**Screening crystals that contain aluminium for a target transverse speed of sound**

Target: a transverse speed of sound of 4.02 km/s, within 0.10 km/s, among 12 crystals that contain aluminium. Calculations run one candidate at a time, with SevenNet-0 in SevenNet. Each candidate is listed with its mean atomic mass, which is already known.

| candidate | structure | mean atomic mass (u) |
|---|---|---|
| AlInAs2 | P-4m2 | 72.91 |
| LaTiAl2O6 | P4/mmm | 33.67 |
| AlInAu | half-Heusler | 112.92 |
| LaAlO3 | R-3c | 42.78 |
| LaTiAl2O6 | P-3m1 | 33.67 |
| AlInO3 | cubic perovskite | 37.96 |
| YSc2Al2N5 | C2/m | 30.28 |
| Al3InO6 | Pc | 29.18 |
| Al2In3As4P | Imm2 | 72.91 |
| Al3AsP2 | P3m1 | 36.30 |
| Y2Sc4AlIn3N10 | C2 | 43.46 |
| AlAuTeSe | R3m | 107.63 |

Earlier results for crystals that contain aluminium show that those with a higher mean atomic mass mostly have a lower transverse speed of sound. This guides the choice.

Starting with Al2In3As4P: 2.25 km/s. Since the value is too low, Al3InO6 is tried next for its lower mean atomic mass of 29.18 u. It gives 4.37 km/s. The last two results give a linear estimate of about 36.40 u for the mean atomic mass. Among the remaining crystals Al3AsP2 is closest, at 36.30 u. It gives 3.55 km/s. That is below the target, so the next candidate should have a lower mean atomic mass: YSc2Al2N5, whose mean atomic mass is 30.28 u. It gives 4.79 km/s. Since the value is too high, LaTiAl2O6 (P4/mmm) is tried next for its higher mean atomic mass of 33.67 u. It gives 4.06 km/s. Found after five runs: this crystal is within the tolerance of the target value.